**Locating the pressure at which TaN (WC type) attains a given change in volume per atom**

To establish the pressure that gives TaN (WC type) a change in volume per atom of -0.817 % (tolerance 0.100 %), a series of PBEsol calculations was performed with VASP 6.6.1. Runs are available at 3, 6, 9 and 12 GPa and at no other settings.

An initial calculation at 6 GPa returned -1.584 %. With the value too low and only one run available, the direction was uncertain, so a second calculation was carried out at 3 GPa. It gave -0.808 %. The result is within the tolerance, and no further runs were needed. In total the search took two runs. Interpolating the results, a value of exactly -0.817 % would be expected at approximately 3.03 GPa.